# Search for the biaxial strain in the (0001) plane that gives Na3P (P6_3/mmc) the wanted in-plane stress

Here the question is at what biaxial strain in the (0001) plane the in-plane stress of Na3P (P6_3/mmc) comes to 0.6 GPa within 0.1 GPa, and it is answered by PBEsol calculations run in SIESTA 5.4.2. Only the settings -2, -1, +1 and +2 % were accessible in the calculations.

At -2 %, the initial value is -1.6 GPa. It is known that more stretching needs more tensile stress. With the current value too low, -1 % is chosen next and yields -0.8 GPa.

The linear estimate based on the last two runs is about +0.7 %. Running at the nearest available setting, +1 %, yields 0.7 GPa. With this value inside the tolerance, the search is complete.